Among 12 crystals of space group R3 that contain oxygen, we want one whose band gap is 6.65 eV, within 0.10 eV. The band gap is calculated for each candidate in turn, with PBE0 in VASP. Structural relaxation was done separately and earlier, with PBEsol.

Each candidate's mean atomic mass is known beforehand and is listed here.

| candidate | mean atomic mass (u) |
|---|---|
| Sc2AlInO6 | 32.8 |
| Li2VBiO6 | 37.0 |
| NaLiNb2O6 | 31.2 |
| ScAlGaInO6 | 35.2 |
| La3ScO6 | 55.8 |
| V2InTlO6 | 51.7 |
| ScGa2InO6 | 39.5 |
| ScAl2InO6 | 31.0 |
| ScAlGa2O6 | 30.7 |
| Sc2AlGaO6 | 28.3 |
| AlGa2InO6 | 37.7 |
| LaSc2AlO6 | 35.2 |

Among crystals of space group R3 that contain oxygen, those with a higher mean atomic mass mostly have a smaller band gap, judging by earlier results. That shapes which candidate we try.

Starting with Sc2AlGaO6, we get a band gap of 7.35 eV. Too high. Next is Sc2AlInO6, whose mean atomic mass is higher at 32.8 u, and it gives 6.23 eV. From the last two runs, a linear estimate suggests a mean atomic mass near 31.1 u. NaLiNb2O6 is closest among the rest at 31.2 u, and it comes out at 5.32 eV. Against the rule of thumb, NaLiNb2O6 ends up further from the target. Mean atomic mass is only part of the picture, so the search goes on. We fell short, so the next pick has a lower mean atomic mass. That is ScAlGa2O6, with 30.7 u, giving 6.68 eV. This is the crystal we were looking for, so the search stops after four runs.